The aim is to find, among 14 crystals of space group Cm, one with a mean nearest-neighbour distance of 1.9185 Å, within 0.0200 Å. We calculate the mean nearest-neighbour distance for one candidate at a time with PBEsol in VASP. For each candidate, the mean atomic mass is already available:

| candidate | mean atomic mass (u) |
|---|---|
| VSb3N5 | 54.0 |
| Ga12BiSb4AsP6 | 74.7 |
| Al5Co4Au | 56.8 |
| Al5GaSb4P2 | 62.8 |
| Zn3Al2GaIn3O12 | 40.8 |
| Al4Ga3InN8 | 34.0 |
| Ga5As4P | 67.9 |
| Zr2HfSiO8 | 43.1 |
| ScIn3N4 | 55.7 |
| Ga5InAs5P | 72.4 |
| Cs6ZnSnTe6 | 124.8 |
| Al4Ga2AsN5 | 32.7 |
| ZrHfTi4N6 | 45.4 |
| Si4Ge3C | 42.8 |

Among crystals of space group Cm, a higher mean atomic mass has mostly gone with a larger mean nearest-neighbour distance in earlier results, and the search uses that as a guide.

We start with Ga12BiSb4AsP6, which gives 2.4236 Å. Since that is too high, we pick Zn3Al2GaIn3O12, whose mean atomic mass is lower at 40.8 u. Its result is 1.9535 Å. The last two results, joined by a straight line, point to a mean atomic mass near 38.3 u. Of the remaining crystals, Al4Ga3InN8 fits best (34.0 u). Its result is 1.9148 Å. That matches the target of 1.9185 Å, so the search ends here.